**Finding the share of Te replaced by I that sets the maximum gap near the Fermi level of InTe (sheet)**

The maximum gap near the Fermi level of InTe (sheet) should come to 1.32 eV, give or take 0.02 eV. We vary the share of Te replaced by I and compute the maximum gap near the Fermi level with PBE in VASP. Calculations exist for 0, 5.56, 12.5 and 25 % and for no other settings.

At 5.56 %, the first run gives 1.17 eV. This is too low. One run does not show which way to go, so we try 25 %. It gives 0.93 eV. The value moved the wrong way, so we try 0 % on the other side. The result is 1.33 eV. That matches 1.32 eV within the tolerance, and the search is done.